Using SevenNet-l3i5 in SevenNet 0.13.0, we calculate the substitution energy of 10 point defects in crystals that contain fluorine one at a time until we find one that reaches 7.82 eV within 0.20 eV. The table below gives the change in volume per atom of every candidate, taken from earlier calculations.

```
candidate  crystal structure                                                            defect  change in volume (%)
CaSnF6                   R-3                                        Sb-doped, cell of 32 atoms                 1.471
Sc2H3F3                  R32                                         O-doped, cell of 32 atoms               -17.535
LiPtF6                   R-3                                        Sb-doped, cell of 32 atoms                 2.130
AlTlF4                I4/mcm                                        Ge-doped, cell of 24 atoms                 4.616
PbClF                   Pmmn  O-doped, −2% biaxial strain in the (100) plane, cell of 24 atoms                 0.028
BaSrI2F2              P2_1/m                                         O-doped, cell of 24 atoms                 3.204
Ca3PbF8                 Cmmm                                        Cl-doped, cell of 24 atoms                 6.138
CaF2                fluorite                                         S-doped, cell of 24 atoms                 6.221
AlF3                    Cmcm                                        Cd-doped, cell of 24 atoms                 8.995
MgF2                  rutile                                         O-doped, cell of 24 atoms                 0.800
```

Our choice is guided by earlier results for point defects in crystals that contain fluorine, in which a larger change in volume per atom mostly went along with a higher substitution energy.

1. Beginning with O-doped BaSrI2F2, we find a substitution energy of 3.15 eV.
2. Since the value is too low, the search turns to a larger change in volume per atom, choosing Cd-doped AlF3 (8.995 %). It gives 7.95 eV.

That falls within the tolerance, so the search ends here with this crystal after two runs.